### Search over biaxial strain in the (100) plane for a target volume per atom of LiVGaS4 (Imma)

The target was a volume per atom of 18.41 Å³, within 0.02 Å³, for LiVGaS4 (Imma), to be reached by choosing the biaxial strain in the (100) plane. The calculations were done with PBEsol in GPAW. The settings open to the runs were limited to 0, +1, +2 and +3 %.

At 0 %, the first result was 17.97 Å³. The value so far was too low. Since stretching a crystal usually gives it more volume, the next run used +1 %, which gave 18.13 Å³. From the last two runs, a linear estimate placed the target near +2.8 %. The closest setting that could be used was +3 %, where the value was 18.42 Å³. That value was close enough to 18.41 Å³, and the search stopped there, having taken three runs.